# Solving for thickness of a film with (110) faces: the ionisation energy of InN (zinc blende)

For InN (zinc blende), we search for the thickness of a film with (110) faces at which the ionisation energy equals 5.254 eV within 0.010 eV. All runs use PBE in VASP. Only 3.6, 7.1, 10.7 and 14.3 Å are available as settings for the runs.

The first run, at 10.7 Å, gives 5.194 eV.

This falls short of the target, and one point cannot tell the direction. A second run at 3.6 Å gives 5.441 eV.

The target lies between the results at 3.6 Å and 10.7 Å, so we run at 7.1 Å, between them. It gives 5.257 eV.

We accept this result, since it falls within the tolerance around the target 5.254 eV. The search ends after three runs.